Screening crystals that contain gallium for a target density of states near the Fermi level

This search looked for a crystal among 11 crystals that contain gallium whose density of states near the Fermi level was 0.34 states/eV per atom to within 0.02 states/eV per atom. Each candidate was calculated separately with PBEsol in Quantum ESPRESSO 7.5.

Values of mean nearest-neighbour distance for each candidate, taken from earlier calculations, were as follows.

```
candidate             mean nearest-neighbour distance (Å)
RbGaSeO (Pmm2)                                       2.25
AlGa4Sb3N2 (R3m)                                     2.26
GaN (WC type)                                        2.16
Ga2NiSnO6 (P-6m2)                                    1.96
GaNi3Ag3Bi (Pmm2)                                    2.56
Mg3GaN (Pm-3m)                                       2.31
Ga3Sb2N (I-4m2)                                      2.35
Ga2Pd (antifluorite)                                 2.55
GaAlSb2 (R-3m)                                       2.84
GaBSbAs (Pmm2)                                       2.28
GaIn2AsN2 (P3m1)                                     2.15
```

Among crystals that contain gallium, a larger mean nearest-neighbour distance had mostly gone with a higher density of states near the Fermi level in earlier results, and the choice was guided by this.

GaNi3Ag3Bi was calculated first and gave 0.55 states/eV per atom. The value was too high. The search moved to a smaller mean nearest-neighbour distance with RbGaSeO (2.25 Å), which gave 0.22 states/eV per atom. The last two results, joined by a straight line, suggested a mean nearest-neighbour distance of about 2.36 Å. The next run was therefore for Ga3Sb2N, at 2.35 Å, and gave 0.33 states/eV per atom. The tolerance was met with this crystal, and the search ended.